A crystal with a formation energy of -0.24 eV/atom, within a tolerance of 0.03 eV/atom, is sought among 10 crystals that contain molybdenum. Calculations are performed one crystal at a time, with rev-vdW-DF2 in VASP.

The mean nearest-neighbour distance of each candidate is known from earlier calculations and is listed below.

\begin{tabular}{lrr}
\hline
candidate & structure & mean nearest-neighbour distance (Å) \\
\hline
MoTeSe & Cm & 2.606 \\
MoPI & P6\_3mc & 2.564 \\
MoSn2Te6 & R-3 & 2.796 \\
Mo2SeS3 & Cm & 2.429 \\
Pt3MoTe3Se4S & Pm & 2.555 \\
MoS3 & P4/ncc & 2.176 \\
MoSeO6 & Amm2 & 1.782 \\
W3MoS8 & Pmm2 & 2.414 \\
TiTa2Mo2Se10 & P3m1 & 2.575 \\
Mo2Sn2SeS7 & P3m1 & 2.517 \\
\hline
\end{tabular}

The choice of candidates is guided by earlier results for crystals that contain molybdenum, in which a larger mean nearest-neighbour distance mostly goes with a higher formation energy. The search begins with MoSeO6, giving -1.10 eV/atom. To bring the value up, the next pick had a larger mean nearest-neighbour distance. It was Mo2SeS3, whose mean nearest-neighbour distance was 2.429 Å, and the result was -0.95 eV/atom. Being below the target, the result points to a larger mean nearest-neighbour distance. For MoSn2Te6 (mean nearest-neighbour distance 2.796 Å), the calculation gave -0.11 eV/atom. As the last result is too high, MoTeSe, with a smaller mean nearest-neighbour distance (2.606 Å), was calculated next and gave -0.45 eV/atom. The search was ended without a match. On the basis of the results so far and the rule that guided the search, the wanted crystal is expected to have a mean nearest-neighbour distance between 2.606 Å and 2.796 Å, but none of the untried candidates falls in that range. The closest result was obtained for MoSn2Te6, at -0.11 eV/atom.